Matching a wanted surface energy within a set of films with (11-20) faces that contain phosphorus

We look for a surface energy of 0.270 J/m², within 0.020 J/m², among 11 films with (11-20) faces that contain phosphorus. Each candidate is calculated separately. The method is PBE, the program VASP.

Earlier calculations give the mean nearest-neighbour distance of each candidate. The table below lists them.

```
candidate          crystal structure   film  mean nearest-neighbour distance (Å)
In5As4P(11-20)                   R3m  4.3 Å                                2.593
CdSnBiP(11-20)                   R3m  4.5 Å                                2.584
Al2Ga3As4P(11-20)                R3m  4.0 Å                                2.391
Ga2BiP(11-20)                    R3m  4.2 Å                                2.436
GaP(11-20)                  wurtzite  7.8 Å                                2.342
InSb2P3(11-20)                 P-6m2  4.7 Å                                2.597
GaBPN(11-20)                     R3m  9.6 Å                                1.733
Al3SbAsP(11-20)                 P3m1  4.1 Å                                2.404
Al3B2As3P2(11-20)                R3m  7.5 Å                                2.164
AlGa2SbP2(11-20)                P3m1  6.1 Å                                2.422
Ga5SbAs2P2(11-20)                R3m  8.1 Å                                2.429
```

Among films with (11-20) faces that contain phosphorus, a larger mean nearest-neighbour distance mostly goes with a lower surface energy. Earlier results show this. It guides our choice.

We start with GaBPN(11-20). The result is 1.192 J/m².

This lies above the target. So we move to a larger mean nearest-neighbour distance. InSb2P3(11-20) has 2.597 Å and gives 0.279 J/m².

It is within the tolerance, so the search ends with this crystal.